I want to find which of 10 crystals of two elements has a minimum direct gap of 3.144 eV, within 0.100 eV. I calculate the minimum direct gap for one candidate at a time with r2SCAN in GPAW. I used structures relaxed beforehand with rVV10. The table below gives the mean atomic mass of each candidate, which I already had.

```
candidate	structure	mean atomic mass (u)
GaN	P6_3/mmc	41.87
GeS	Pnma	52.34
AlN	P6_3/mmc	20.49
MoTe2	P6_3/mmc	117.05
GeTe	wurtzite	100.11
BN	P-6m2	12.41
BN	P6_3/mmc	12.41
MoSe2	P6_3/mmc	84.63
GeTe	rock salt	100.11
GeTe	Pnma	100.11
```

Among crystals of two elements, a higher mean atomic mass has mostly gone with a smaller minimum direct gap in earlier results, so I let that guide the choice. First run: MoSe2, with a minimum direct gap of 1.385 eV. Too low. I moved to GaN, whose mean atomic mass is lower (41.87 u), and got 2.053 eV. To bring the value up I chose BN (P6_3/mmc), whose mean atomic mass of 12.41 u is lower. Its result is 4.219 eV. A straight line through the last two results puts the target at a mean atomic mass of about 27.03 u. Among those left, AlN comes nearest (20.49 u), and it gives 3.120 eV. Good enough: this crystal meets the target, and it took four runs.